The task is to find, among 16 crystals that contain titanium, a crystal with a density of states near the Fermi level of 0.76 states/eV per atom, give or take 0.04 states/eV per atom. Calculations with PBEsol, carried out in Quantum ESPRESSO, are made for one candidate after another. Each candidate's mean nearest-neighbour distance is available from earlier calculations, and the table that follows sets these values side by side.

| candidate | structure | mean nearest-neighbour distance (Å) |
|---|---|---|
| TiGaRu2 | P4/mmm | 2.608 |
| TiAl2Cu | Pmn2_1 | 2.584 |
| Ti2NbVSi4 | Pmmm | 2.532 |
| TiTaCu2 | Heusler | 2.644 |
| ZrHf2TiSi4 | Pm | 2.548 |
| TiInO3 | R3c | 2.001 |
| TiHg | P4/nmm | 2.827 |
| Ti4CN | I-4m2 | 2.056 |
| TiNb4N5 | C2/m | 2.140 |
| TiCo2Ir | P4/mmm | 2.571 |
| Ti2NbCN2 | I4mm | 2.100 |
| TiVGe2 | Pmmm | 2.560 |
| TiRe | CsCl type | 2.669 |
| ZrTi2MoSi4 | Pmmm | 2.572 |
| TiNiRuW | F-43m | 2.619 |
| Ti3Sb | Pm-3n | 2.652 |

In earlier results for crystals that contain titanium, a larger mean nearest-neighbour distance has mostly been accompanied by a higher density of states near the Fermi level. We use this trend to decide which of the candidates to examine. The first candidate is ZrHf2TiSi4, and its density of states near the Fermi level comes out as 0.26 states/eV per atom. Since the value lies below the target, we turn to a crystal with a larger mean nearest-neighbour distance, namely TiHg with 2.827 Å, and obtain 1.03 states/eV per atom. The linear estimate based on the two most recent results is a mean nearest-neighbour distance of about 2.729 Å. TiRe comes closest among the remaining crystals, at 2.669 Å, and gives 0.75 states/eV per atom. This crystal is therefore the one the search was looking for.